Matching a prescribed band gap within a set of crystals that contain scandium

Among 12 crystals that contain scandium, the aim is to find one with a band gap of 1.02 eV, within 0.10 eV, calculating one candidate at a time with LDA in GPAW. Relaxed structures were taken from a prior step with PBEsol. For all candidates, the known mean atomic mass is given in the following table.

| candidate | structure | mean atomic mass (u) |
|---|---|---|
| Sc2ZnPb | P4/mmm | 90.6 |
| RbScO2 | R-3m | 40.6 |
| ScInN2 | Pmma | 46.9 |
| ScAlN2 | P-4m2 | 25.0 |
| LuScAlInO6 | R3 | 45.8 |
| ScVZn2 | P4/mmm | 56.7 |
| ScInCu2O4 | C2/m | 43.9 |
| ScBN2 | P3m1 | 20.9 |
| ScAl3In2N6 | P3m1 | 36.6 |
| ScF3 | ReO3 type | 25.5 |
| ScGaCu2O4 | P-3m1 | 38.2 |
| YSc3Ga2N6 | Cm | 37.3 |

For crystals that contain scandium, earlier results indicate that a higher mean atomic mass usually comes with a smaller band gap. The search uses this as a guide. The first candidate is LuScAlInO6, with a band gap of 3.49 eV. To bring the value down, the next candidate is ScVZn2, whose mean atomic mass is higher at 56.7 u. The result is 0.00 eV. From a straight line through the last two points, a mean atomic mass of about 53.5 u should meet the target. The nearest candidate left is ScInN2, at 46.9 u, giving 0.99 eV. Here the tolerance is met, and this crystal is the one that was looked for.